At which biaxial strain in the (0001) plane does the density of MgZnO2 (R3m) reach 4.03 g/cm³, within 0.01 g/cm³? PBE+D3 calculations in CP2K are used to find out. Runs are available only at -0.8, 0, +0.8 and +1.6 %.

A first calculation at 0 % yields 4.11 g/cm³.

The last result is too high. Given that stretching a crystal usually lowers its density, the search continues with +1.6 %. The result there is 4.03 g/cm³. This is within the tolerance, and the search ends.